Question: at which strain along [100] under uniaxial stress does the volume per atom of ZrHfCo4Si4 (C2/m) reach 13.58 Å³, within 0.01 Å³? Calculations with MACE-MPA-0 in MACE 0.3.16 are used to answer it. Runs are available only at 0, +1, +2 and +3 %.

The first run, at 0 %, gives 13.53 Å³. The value so far is too low. Since stretching a crystal usually gives it more volume, the next run moves to +1 %, which gives 13.58 Å³. That is within tolerance of the target, so the search stops here.